The question is which share of Ta replaced by Ti brings the density of Ta3Si4Ge2 (C222) to 4.959 g/cm³ within 0.200 g/cm³. I calculate this with PBE in VASP 6.6.1. The available settings are 0, 33.3, 66.7 and 100 %, and I have no runs between them.

Starting at 66.7 %, I get 6.598 g/cm³. That is too high, and from one run I cannot tell which way to go, so I make a second run at 33.3 %. It gives 8.168 g/cm³. The last step went the wrong way, so I try 100 % on the other side. It gives 4.993 g/cm³. With this, the search is done. The result is within the tolerance, and it took three runs.